Which of 12 crystals of space group P3m1 that contain selenium has a band gap of 2.80 eV, within 0.10 eV? I calculate the band gap with HSE06+D3(BJ) in VASP, one candidate at a time. The geometries were fixed in advance by a relaxation with PBEsol, and these calculations used them as they were.

As a guide, here is the known mean atomic mass of each candidate.

```json
[
  {"candidate": "CdPbTeSe", "mean atomic mass (u)": 132},
  {"candidate": "Zn2Hg2SeS3", "mean atomic mass (u)": 88},
  {"candidate": "LaAgSeO", "mean atomic mass (u)": 85},
  {"candidate": "Cd2HgSeS2", "mean atomic mass (u)": 95},
  {"candidate": "Zn4Te3Se", "mean atomic mass (u)": 90},
  {"candidate": "Zn2Be2SeS3", "mean atomic mass (u)": 40},
  {"candidate": "LiSbSe2", "mean atomic mass (u)": 72},
  {"candidate": "AuBiSe2", "mean atomic mass (u)": 141},
  {"candidate": "ZnBeTeSe", "mean atomic mass (u)": 70},
  {"candidate": "Mg2Zn2SeS3", "mean atomic mass (u)": 44},
  {"candidate": "Hg4Te3Se", "mean atomic mass (u)": 158},
  {"candidate": "ZnCdTeSe", "mean atomic mass (u)": 96}
]
```

I choose the next candidate using a trend from earlier results: in crystals of space group P3m1 that contain selenium, a higher mean atomic mass mostly comes with a smaller band gap.

1. The first candidate is ZnCdTeSe. Its band gap comes out as 0.81 eV.
2. To bring the value up, I go to a crystal with a lower mean atomic mass: Zn2Be2SeS3 (40 u). It gives 4.05 eV.
3. If I draw a straight line through the last two results, the target falls at a mean atomic mass of about 62 u. The closest remaining candidate is ZnBeTeSe, at 70 u, and it yields 2.42 eV.
4. The value falls short of the target, so I move to Mg2Zn2SeS3, whose mean atomic mass of 44 u is lower. The calculation gives 3.24 eV.

My four runs did not turn up the crystal I was after. Judging by the results and by the rule that steered the search, its mean atomic mass ought to lie between 44 u and 70 u. I have no untried candidate there, so I stop. The best I found was ZnBeTeSe, at 2.42 eV.